We want the share of Rb replaced by K at which Rb4SeS4 (P-43m) has a density of 2.72 g/cm³. A deviation of up to 0.04 g/cm³ is acceptable. The calculations use PBE in VASP 6.6.1. The calculations are limited to the settings 0, 25, 50, 75 and 100 %.

The first run is at 100 %. It gives 2.13 g/cm³.

A first result below the target at the outermost setting leaves only one direction open. The search therefore turns to 75 % and finds 2.33 g/cm³.

A linear estimate from the last two runs gives about 26 %. The nearest setting we can use is 25 %. There the value is 2.70 g/cm³.

The result agrees with the target 2.72 g/cm³ within the tolerance. We stop after three runs.